**Finding the biaxial strain in the (100) plane that gives Al4Ni4CuIr (Cm) a chosen density of states near the Fermi level**

The question here is at which biaxial strain in the (100) plane the density of states near the Fermi level of Al4Ni4CuIr (Cm) comes within 0.01 states/eV per atom of 0.38 states/eV per atom. I answered it with PBEsol calculations in CP2K 2026.2. Only the settings -3, -1.5, 0, +1.5 and +3 % are open to calculation here.

A first calculation at 0 % gives 0.42 states/eV per atom. Since the result is too high and one run cannot show the direction, I ran a second calculation at +3 %. The result is 0.53 states/eV per atom. The linear estimate from the last two runs is about −1.1 %. I used −1.5 %, the nearest setting available, and it gives 0.38 states/eV per atom. The result meets the target of 0.38 states/eV per atom within the tolerance, so the search ends after three runs.

The following table repeats each run described above, in the sequence in which it was made.

| strain (%) | DOS within 0.2 eV of the Fermi level (states/eV per atom) |
|---|---|
| 0 | 0.42 |
| 3 | 0.53 |
| −1.5 | 0.38 |